# Finding a suitable formation energy among crystals that contain lead

This example searches 14 crystals that contain lead for a formation energy of −1.4336 eV/atom, within 0.1000 eV/atom. Using GPAW with PBE, we calculate the candidates one by one.

The mean atomic mass is already known for every candidate and is listed in the table below.

| candidate | structure | mean atomic mass (u) |
|---|---|---|
| AgPb3 | Fm-3m | 182.37 |
| ZnAlPb | P4mm | 99.85 |
| RbPbI3 | cubic perovskite | 134.67 |
| TiAl2PbO6 | I-42m | 40.50 |
| MgZnPb6Te8 | P2/m | 147.11 |
| ZrTiPb2O6 | Pmm2 | 64.95 |
| Ca4Ag2PbBi | R-3m | 99.03 |
| Ge5Pb | C2/m | 95.06 |
| Ru4SiPb3 | R3 | 131.75 |
| SnPbBi2 | P3m1 | 185.97 |
| GePb3S4 | P4/mmm | 102.81 |
| CaTi2PbO6 | I4mm | 43.90 |
| CaPbO2 | Pmma | 69.82 |
| Ba2TiPbO6 | P4mm | 62.57 |

Among crystals that contain lead, earlier results show a general pattern: where the mean atomic mass is higher, the formation energy is mostly higher as well. This helps guide the search.

First we calculate Ba2TiPbO6 and obtain −2.3645 eV/atom. That is too low, so the next candidate should have a higher mean atomic mass: ZnAlPb, at 99.85 u. It gives 0.2167 eV/atom. A straight line through the last two results puts the target at a mean atomic mass of about 76.01 u. Of the remaining candidates, CaPbO2 comes nearest, with 69.82 u, and gives −1.8888 eV/atom. As the value falls short of the target, a crystal with a higher mean atomic mass is chosen next. This is Ge5Pb, at 95.06 u, and the result is 0.1470 eV/atom. After four runs, it is worth taking stock. The rule behind the search, together with the values computed so far, places the wanted mean atomic mass between 69.82 u and 95.06 u. None of the candidates left to try has a value in that interval, so the search stops at this point. Of the crystals computed, CaPbO2 came closest, at −1.8888 eV/atom.